### Finding the strain along [010] under uniaxial stress that gives Ba2TiOF6 (Cc) a chosen band gap

This section describes a search: at which strain along [010] under uniaxial stress does the band gap of Ba2TiOF6 (Cc) come to 4.019 eV, within 0.004 eV? The calculations were done with PBEsol, using CP2K. The choice is limited to -3, -1.5, 0, +1.5 and +3 %. Runs at other settings are not possible.

The first run, at 0 %, gives 4.008 eV. Since the result is too low and the direction is not yet known, a second run follows at +3 %, giving 3.946 eV. We reverse direction and run at -1.5 %, which gives 4.018 eV. That is close enough to the target of 4.019 eV, and the search stops after three runs.